Finding the strain along [100] under uniaxial stress that gives TiTa2C3 (C2/m) the density we want

To find the strain along [100] under uniaxial stress at which the density of TiTa2C3 (C2/m) comes to 11.71 g/cm³ (within 0.02 g/cm³), I did a series of PBEsol calculations with VASP 6.6.1. Only -4.5, -3, -1.5 and 0 % are available as settings for these runs.

Starting at 0 %, the calculation gave 11.59 g/cm³.
With the current value too low, and given that stretching a crystal usually lowers its density, the sensible next step was -1.5 %. It produced 11.70 g/cm³.
This lands close enough to the target of 11.71 g/cm³, and the search ended after two runs.